## Finding the biaxial strain in the plane normal to [001] that gives AlN (wurtzite) its wanted pressure

We ask at which biaxial strain in the plane normal to [001] the pressure of AlN (wurtzite) reaches -5.0 GPa, within 0.3 GPa, and answer this with calculations using LDA in the unnamed code. Only the settings +0.6, +1.2, +1.8 and +3 % enter the calculations, so the answer must come from among them.

The search starts at +3 %, where the result is -8.3 GPa. The current result is too low, and stretching a crystal lowers the pressure in it. The next run therefore uses +1.2 % and yields -3.6 GPa.

The two most recent runs define a straight line that meets the target at about +1.74 %. The run at +1.8 %, the nearest available setting, gives -5.2 GPa. The value now falls within the tolerance, which ends the search after three runs.